At which strain along [1-100] under uniaxial stress does LaCo5 (P6/mmm) attain a mean nearest-neighbour distance of 2.487 Å, within 0.001 Å? The question was addressed by a series of PBEsol calculations in VASP. The runs are restricted to the settings -1.5, -1, -0.5 and 0 %.

The first run, at 0 %, gave 2.494 Å.

Because stretching a crystal usually moves its atoms apart, a result that is too high indicates on which side the next setting lies. -1 % was therefore run, giving 2.487 Å.

This is within the tolerance of the target, and the search was ended after two runs.